To find which of 10 crystals that contain oxygen came to a mean nearest-neighbour distance of 2.038 Å, within 0.010 Å, candidates were calculated singly in the unnamed plane-wave code with r2SCAN+D4. The following table gives the known mean atomic mass of each candidate.

| candidate | structure | mean atomic mass (u) |
|---|---|---|
| La2AlInO6 | R-3 | 51.6 |
| Al4CN2O | I-42m | 20.5 |
| Ag2SO4 | Fddd | 44.5 |
| Zn2AlGa2InO8 | C2/m | 38.6 |
| MgZnO2 | R-3m | 30.4 |
| CsS2O6 | R-3m | 32.6 |
| H9C14NO | P2_1/c | 8.3 |
| LaGaO3 | R-3c | 51.3 |
| Mg2AlInO5 | P6_3/mmc | 30.0 |
| LiBiO2 | P4mm | 62.0 |

For crystals that contain oxygen, earlier results indicated that the mean nearest-neighbour distance was mostly larger where the mean atomic mass was higher. This rule guided the search. The first candidate was Zn2AlGa2InO8, whose mean nearest-neighbour distance came out as 1.961 Å. Since the value fell short of the target, the next candidate was Ag2SO4, with a higher mean atomic mass of 44.5 u. Its result was 1.736 Å. For Ag2SO4, the result departed from the target in spite of its mean atomic mass, so the rule of thumb did not fully hold. To raise the value, LiBiO2 was calculated next, its mean atomic mass being 62.0 u and thus higher. The result was 2.038 Å. This was the crystal sought, and the search ended after three runs.